Which of 11 crystals that contain nickel has a longitudinal speed of sound of 3.65 km/s, to within 0.10 km/s? The longitudinal speed of sound is calculated for one candidate at a time, with PET-OMat-S in UPET.

From previous calculations we already know the mean nearest-neighbour distance of each candidate. These values are collected in the following table.

| candidate | mean nearest-neighbour distance (Å) |
|---|---|
| NiS3 (Pmmm) | 2.413 |
| Co2Ni4PtIrSi8 (Pm) | 2.319 |
| Zr2Ni4PdIrSi8 (Pm) | 2.382 |
| NiAg2Sn (Pmn2_1) | 2.788 |
| NiAgAu2Sn2 (Cmcm) | 2.739 |
| Mn2FeNi (P4/mmm) | 2.477 |
| NiCuRu4 (P-3m1) | 2.618 |
| Ni3P2Cl2 (C2/m) | 2.289 |
| Co2NiCu (Pmm2) | 2.477 |
| MnNiP2 (P-3m1) | 2.322 |
| FeNiB8 (C2/m) | 1.765 |

Previous work on crystals that contain nickel shows that a larger mean nearest-neighbour distance mostly comes with a lower longitudinal speed of sound, which gives us a sensible order in which to try the candidates.

For Zr2Ni4PdIrSi8, the first candidate, the calculated longitudinal speed of sound is 5.66 km/s.

The value lies above the target, and the next choice is therefore NiAg2Sn, with a larger mean nearest-neighbour distance of 2.788 Å. Its result is 3.58 km/s.

As this falls within the tolerance, the search ends with this crystal, after two runs in total.